For ZnO (zinc blende), I searched for the share of Zn replaced by Mg that gives a lattice parameter a of 4.6152 Å, within 0.0001 Å. The runs used PET-OMat-S in UPET. The runs are limited to 0, 25, 50, 75 and 100 %.

Starting at 0 %, I got 4.6287 Å. Since the first run already used a setting at the end of the range, there was nowhere to go but back. Its value had been too high. I moved to 50 %. That run gives 4.6179 Å. The last step helped, but not enough. 75 %, further along, gives 4.6154 Å. The direction was right, the distance too short. The next run, at 100 %, gives 4.6152 Å. That is within the tolerance, so the search stops here.